For K2TaNbO6 (P4/mmm), the question is which strain along [001] under uniaxial stress gives a mean nearest-neighbour distance of 2.1866 Å within 0.0006 Å. It is answered with PET-OMat-S calculations, run in UPET 0.3.1. Runs are possible at -2.4, -1.2, 0, +1.2 and +2.4 %, and not at any setting in between.

At 0 %, the first run yields 2.1841 Å. Here the value is too low, and stretching a crystal usually moves its atoms apart. This points to +2.4 % as the next setting, which yields 2.1880 Å. Following a straight line through the last two runs, the target lies near +1.5 %. The next run uses +1.2 %, the nearest setting, and gives 2.1866 Å. This meets the target of 2.1866 Å within the tolerance, and no further runs are needed.